## On the biaxial strain in the (111) plane required for a given density of PbSe (rock salt)

At what biaxial strain in the (111) plane does the density of PbSe (rock salt) reach 8.349 g/cm³, to within 0.008 g/cm³? This question is addressed here by calculations with PBEsol in Quantum ESPRESSO. The set of settings at which calculations were possible is limited to -1, -0.5, 0, +0.5 and +1 %.

Calculated at +1 %, the value is 8.313 g/cm³. The value obtained so far is too low. Since stretching a crystal usually lowers its density, the next run uses 0 %, which gives 8.388 g/cm³. The last two results, joined by a straight line, indicate a setting of about +0.52 %. The next run uses the closest available value, +0.5 %, and gives 8.350 g/cm³. The result at +0.5 %, 8.350 g/cm³, satisfies the target, so +0.5 % is taken as the answer.